We seek the biaxial strain in the (0001) plane at which Si2GeC (R3m) has a volume per atom of 15.70 Å³, to within 0.03 Å³. The answer comes from PET-OMat-S calculations run in UPET. Runs can be carried out at -1.6, -0.8, 0, +0.8 and +1.6 %, and at no other setting.

The initial run is made at 0 % and gives 15.34 Å³.

Because stretching a crystal usually gives it more volume, the search can respond to a value that is too low in a definite way. It continues with +1.6 %. That run gives 15.68 Å³.

This lies within the tolerance of the target, and the search ends.